Tuning the density of TaNbAl2O8 (Cm) by biaxial strain in the (001) plane

At which biaxial strain in the (001) plane does TaNbAl2O8 (Cm) have a density of 5.242 g/cm³, within 0.005 g/cm³? To be answered by PBE calculations in CP2K. Runs are available only at -3, -2, -1 and 0 %.

Start at 0 %. Result: 5.168 g/cm³. Because stretching a crystal usually lowers its density, a value that is too low calls for a step toward -2 %. Run at -2 %: 5.241 g/cm³. This is within the tolerance around the target of 5.242 g/cm³, so the search ends here after two runs.